## The mean nearest-neighbour distance of ZnS (P3m1) as a function of biaxial strain in the (0001) plane: locating a target value

Our question concerns ZnS (P3m1): which biaxial strain in the (0001) plane yields a mean nearest-neighbour distance of 2.3164 Å within 0.0010 Å? We proceed by running Stillinger-Weber calculations in LAMMPS 22 Jul 2025. Since calculations could be done at -3, -2, -1 and 0 % only, the question must be answered among these values.

The first run, at 0 %, gives 2.3408 Å. The value so far is too high. Since stretching a crystal usually moves its atoms apart, the next setting to try is −1 %, which gives 2.3313 Å.

Fitting a straight line to the last two runs puts the target at about −2.6 %. We take −3 %, as close as we can get, and find 2.3169 Å. This is within the tolerance, so the search ends here.